Which share of O replaced by S brings the lattice parameter a of SrSnO3 (Imma) to 5.7965 Å, within 0.0007 Å? Calculations with PET-OMat-S in UPET can answer this. Calculations can only be run at the following settings: 0, 2.78, 4.17 and 16.67 %.

At 0 %, the calculation gives 5.7931 Å.

Since the starting point was an extreme setting and the result was too low, the search can only move in one direction. The next candidate is 4.17 %, and it yields 5.7962 Å.

With the result inside the tolerance, the search stops at this point.